A hunt through films with (11-20) faces that contain phosphorus for a target electron affinity

Which of 14 films with (11-20) faces that contain phosphorus has an electron affinity of 4.99 eV, within 0.10 eV? To find out, we calculate the electron affinity with PBEsol in GPAW, one candidate at a time.

Earlier calculations already give the mean nearest-neighbour distance of each candidate, as listed below.

```json
[
  {"candidate": "Cd2PCl(11-20)", "crystal structure": "R3m", "film": "6.5 Å", "mean nearest-neighbour distance (Å)": 2.45},
  {"candidate": "InBAsP(11-20)", "crystal structure": "P3m1", "film": "3.7 Å", "mean nearest-neighbour distance (Å)": 2.06},
  {"candidate": "K4ZnAsP(11-20)", "crystal structure": "R3m", "film": "11.3 Å", "mean nearest-neighbour distance (Å)": 2.78},
  {"candidate": "SrZrPI(11-20)", "crystal structure": "R3m", "film": "8.1 Å", "mean nearest-neighbour distance (Å)": 2.71},
  {"candidate": "CdSnAsP(11-20)", "crystal structure": "R3m", "film": "8.5 Å", "mean nearest-neighbour distance (Å)": 2.54},
  {"candidate": "In3SbAsP(11-20)", "crystal structure": "P3m1", "film": "8.7 Å", "mean nearest-neighbour distance (Å)": 2.60},
  {"candidate": "Cd4BiPCl2(11-20)", "crystal structure": "–", "film": "9 Å, Bi at the surface", "mean nearest-neighbour distance (Å)": 2.55},
  {"candidate": "B3AsP2(11-20)", "crystal structure": "P3m1", "film": "6.5 Å", "mean nearest-neighbour distance (Å)": 1.93},
  {"candidate": "AlGa2As2P(11-20)", "crystal structure": "P3m1", "film": "10.0 Å", "mean nearest-neighbour distance (Å)": 2.40},
  {"candidate": "MgGeAsP(11-20)", "crystal structure": "R3m", "film": "4.0 Å", "mean nearest-neighbour distance (Å)": 2.35},
  {"candidate": "BiP(11-20)", "crystal structure": "R3m", "film": "10.2 Å", "mean nearest-neighbour distance (Å)": 2.63},
  {"candidate": "Ga2AsP(11-20)", "crystal structure": "R3m", "film": "4.0 Å", "mean nearest-neighbour distance (Å)": 2.35},
  {"candidate": "Al2InP3(11-20)", "crystal structure": "P3m1", "film": "4.0 Å", "mean nearest-neighbour distance (Å)": 2.33},
  {"candidate": "Be3Si3AsP5(11-20)", "crystal structure": "–", "film": "11 Å, As at the surface", "mean nearest-neighbour distance (Å)": 2.16}
]
```

Past results for films with (11-20) faces that contain phosphorus point the way, since a larger mean nearest-neighbour distance in these crystals has mostly come with a smaller electron affinity. Our first calculation, for Ga2AsP(11-20), gives 4.38 eV. The result is below the target, so we turn to a crystal with a smaller mean nearest-neighbour distance, namely Be3Si3AsP5(11-20) (2.16 Å), which gives 5.03 eV. So this is the crystal we set out to find, and it took two runs to get there.